### Density of SiGePb2C4 (P3m1) as a function of pressure

The density of SiGePb2C4 (P3m1) depends on the pressure. The setting at which it reaches 8.36 g/cm³, within 0.03 g/cm³, is located here by calculations with MACE-MPA-0 in MACE. Only the settings 0, 5, 10 and 15 GPa are accessible to calculation.

The search begins at 0 GPa, where the value obtained is 7.90 g/cm³. At this stage the result is too low. It is known that pressure raises the density, and the search therefore moves to 5 GPa, where the value is 8.16 g/cm³. On a linear estimate from the preceding two runs, the target should be met near 8.8 GPa. The next run is at 10 GPa, the nearest setting available, and gives 8.38 g/cm³. The deviation from the target is within the tolerance, and the search ends here.